# Thickness of a film with (110) faces as a control on the electron affinity of SnS2 (I-42d)

For SnS2 (I-42d), the question is which thickness of a film with (110) faces yields an electron affinity of 5.059 eV within 0.006 eV. Calculations with PBE, carried out in VASP, provide the answer. It should be kept in mind that the calculations were restricted to 8.7, 10.9, 13 and 15.2 Å.

We begin at 15.2 Å, where the calculation yields 5.126 eV. With the extreme setting already giving too high a value, the search can only proceed in one direction. The next run therefore uses 10.9 Å, and the value it gives is 5.061 eV. This meets the target of 5.059 eV within the tolerance, which concludes the search after two runs.